At what biaxial strain in the (001) plane does VInPb2O6 (Pmm2) reach a volume per atom of 14.664 Å³, within 0.020 Å³? Calculations with rev-vdW-DF2 in VASP 6.6.1 can answer that, as follows. Of all the settings one might want, only -1, 0, +1 and +2 % can actually be computed.

Starting at -1 %, the calculation gives 14.624 Å³.
The value so far is too low. Since stretching a crystal usually gives it more volume, the next setting to try is 0 %, which gives 14.711 Å³.
The neighbouring settings -1 % and 0 % give results on either side of 14.664 Å³, but both miss the tolerance, and there is nothing in between to try. The better of the two is -1 %, with 14.624 Å³. Linear interpolation between them suggests the target would be reached at about -0.5 %.